Selecting from crystals that contain silicon a crystal with a required longitudinal speed of sound

Out of 11 crystals that contain silicon, I looked for one with a longitudinal speed of sound of 7.04 km/s, within 0.10 km/s. Each candidate was calculated in turn using GFN1-xTB in tblite. The table below lists the volume per atom of each candidate, taken from earlier calculations.

```
candidate,volume per atom (Å³)
Si5Ge5Sn2 (Cm),24.341
Si5Ge5PbC (Cm),21.938
HfSi5N8 (F-43m),9.670
SiGe (R-3m),23.032
Si4Ge5Pb (I-4m2),24.726
Si4GeSn3 (P2),24.787
Si4Ge5Sn2C (Cm),21.685
Si6SnPb (R3m),24.646
Si8Ge3Sn (Cm),23.246
Si2Ge3Sn (C222_1),24.413
TaSi3Ge4 (P-43m),22.911
```

Among crystals that contain silicon, previous results show that the longitudinal speed of sound is mostly lower where the volume per atom is larger, so the choice was guided by the volume per atom. The calculation for Si4GeSn3, the first candidate, gives 4.67 km/s. Since the result is too low, I moved to Si4Ge5Sn2C, whose volume per atom is smaller at 21.685 Å³, and this gives 5.15 km/s. The value is below the target, so the next candidate has a smaller volume per atom. This is HfSi5N8 (9.670 Å³), which gives 8.16 km/s. The closest result obtained was 8.16 km/s, for HfSi5N8. According to the trend in the results and the guiding rule, a volume per atom between 9.670 Å³ and 21.685 Å³ would be needed, but no candidate left to try had a value in that range, and so the search was brought to an end at this point.